Among 12 crystals that contain bismuth, we look for one whose formation energy is -0.612 eV/atom, to within 0.080 eV/atom. Each candidate is calculated separately with PBE, using VASP 6.6.1.

The following table gives the volume per atom for each candidate, as obtained in earlier calculations.

| candidate | volume per atom (Å³) |
|---|---|
| CrBiO3 (R32) | 13.197 |
| NaHf2BiO6 (P4mm) | 14.256 |
| ScBiTeO2 (I4mm) | 18.669 |
| TiBiO3 (cubic perovskite) | 12.482 |
| In3Ag3BiSb (Pm) | 25.399 |
| Mg4AuBi2Sb3 (Pm) | 30.936 |
| In2Bi (cubic Laves) | 29.711 |
| Ni2BiSb (P-6m2) | 18.763 |
| DyLuPt2Bi2 (P-4m2) | 25.351 |
| InBiSb2Te4Se2 (Pm) | 33.262 |
| MnBiO3 (R3) | 12.563 |
| ScBiSb2Te3Se3 (Pm) | 32.016 |

For crystals that contain bismuth, earlier results suggest a simple trend: the volume per atom and the formation energy tend to rise together, so a larger volume per atom mostly means a higher formation energy. We let this trend guide the search. The first candidate is In2Bi, and its formation energy comes out as 0.142 eV/atom. This is too high, so we turn to a crystal with a smaller volume per atom: DyLuPt2Bi2, whose volume per atom is 25.351 Å³. It gives -0.982 eV/atom. A linear estimate gives a volume per atom of about 26.786 Å³. Among the remaining candidates, In3Ag3BiSb comes closest at 25.399 Å³. It gives 0.044 eV/atom. At this point the search has found no crystal that fits. The wanted volume per atom should lie between 25.351 Å³ and 25.399 Å³, as the results and the guiding rule indicate, and no candidate left to try lies in that range. Across three runs, the closest value was -0.982 eV/atom, for DyLuPt2Bi2.